At which pressure does the mean nearest-neighbour distance of HfTi2NbO8 (Cmm2) come to 1.9834 Å, to within 0.0030 Å? We answer this question with PET-OMat-S calculations in UPET 0.3.1. The search is restricted to the settings at which runs can be performed, namely 0, 2.5, 5 and 10 GPa.

At 5 GPa, the initial run gives 1.9905 Å. As the value found so far is too high and pressure usually brings the atoms closer together, the search continues with 10 GPa. The result at this setting is 1.9774 Å. The search ends without a suitable setting. The results for 5 GPa and 10 GPa, which are adjacent settings, lie on either side of 1.9834 Å, yet neither is within the tolerance. Of the two, 10 GPa comes closest, giving 1.9774 Å. Interpolating linearly between them, one would reach the target at about 7.7 GPa.